The aim here is to find the biaxial strain in the (0001) plane at which the mean nearest-neighbour distance of NaTlO (P6_3mc) reaches 2.3457 Å, to within 0.0008 Å. This was done with calculations using r2SCAN in VASP. Only a fixed set of settings was available for the calculations, namely -0.5, 0, +0.5 and +1 %, so the answer has to be one of these.

The search began with a run at 0 %, giving 2.3512 Å.

It is known that stretching a crystal usually moves its atoms apart. As the result up to this point was too high, this pointed towards -0.5 %, which gave 2.3454 Å.

Since this is within the tolerance, the search stopped at this point, having taken two runs.